This entry searches 12 crystals that contain arsenic for one with a band gap of 1.17 eV, within 0.20 eV. Each candidate is calculated in turn with SCAN in VASP 6.6.1. All calculations start from structures that had already been relaxed with r2SCAN. The mean atomic mass of each candidate is already known and listed below.

```
candidate,mean atomic mass (u)
LaZnAuAs2 (P3m1),110.2
AlGa2As2N (I-4m2),55.0
NbMoAs4 (Cm),81.4
Al5GaSbAs3P2 (Cm),51.1
Rb2KAsCl5F (I4mm),48.1
In3As2N (Imm2),84.7
B3Sb2As (Imm2),58.5
Al4CdAs4S (R3m),55.2
In2SbAs (P-4m2),106.6
Cs3RbAs4O8 (Pm),57.0
Ag3As (Pmm2),99.6
K4ZnAsP (R3m),46.8
```

The choice here is guided by earlier results for crystals that contain arsenic, where a higher mean atomic mass has mostly come with a smaller band gap. First up is B3Sb2As, with a result of 0.86 eV. That is too low, so the next candidate has a lower mean atomic mass: AlGa2As2N, with 55.0 u. It gives 0.25 eV. The result for AlGa2As2N moved away from the target, against the rule of thumb, so the mean atomic mass is not all that counts. The search goes on. Since the result is below the target, a crystal with a lower mean atomic mass comes next. K4ZnAsP, at 46.8 u, gives 1.18 eV. So this is the crystal in question, and the search stops after three runs.